At which biaxial strain in the (001) plane does the volume per atom of MnFe7 (P2/m) reach 11.58 Å³, within 0.02 Å³? I answer this question with PET-OMat-S calculations in UPET. I can only run the calculation at the following settings: 0, +1, +2 and +3 %.

I start with a run at +3 % and obtain 11.72 Å³. My result is too high at this point. Since stretching a crystal usually gives it more volume, the next setting should be +2 %. It gives 11.57 Å³. The result is close enough to the target, so I end the search after two runs.